Using PBE in CP2K, we will calculate the band gap of 11 crystals of four elements one by one until we find one at 3.514 eV, allowing a deviation of 0.080 eV. The table below collects the formation energy for all candidates, known from earlier calculations.

<table>
<tr><th>candidate</th><th>structure</th><th>formation energy (eV/atom)</th></tr>
<tr><td>BaHf2SnO6</td><td>Amm2</td><td>−2.9763</td></tr>
<tr><td>Ba2NiWO6</td><td>Fm-3m</td><td>−2.3523</td></tr>
<tr><td>In4SbAs2P</td><td>Pm</td><td>−0.1988</td></tr>
<tr><td>Mn3Co3AsP2</td><td>P-62m</td><td>−0.4703</td></tr>
<tr><td>CaTi2PbO6</td><td>Imm2</td><td>−2.7081</td></tr>
<tr><td>ZrTiSn2O6</td><td>P4mm</td><td>−2.3344</td></tr>
<tr><td>Rb6IClO2</td><td>P4/mmm</td><td>−1.2647</td></tr>
<tr><td>AlGaIn2P4</td><td>P3m1</td><td>−0.3813</td></tr>
<tr><td>Al6SbAs4P</td><td>R3</td><td>−0.4317</td></tr>
<tr><td>Ta2Si3Ge3C2</td><td>R3m</td><td>0.3328</td></tr>
<tr><td>Y2PtSnO6</td><td>R-3</td><td>−1.9633</td></tr>
</table>

Earlier results for crystals of four elements show that those with a higher formation energy mostly have a smaller band gap. We can use this to guide the choice. As a first try, AlGaIn2P4 gives 0.616 eV. Because the result is too low, we choose BaHf2SnO6, whose formation energy of −2.9763 eV/atom is lower. Its result is 3.511 eV. This is the crystal we were looking for, so the search is finished.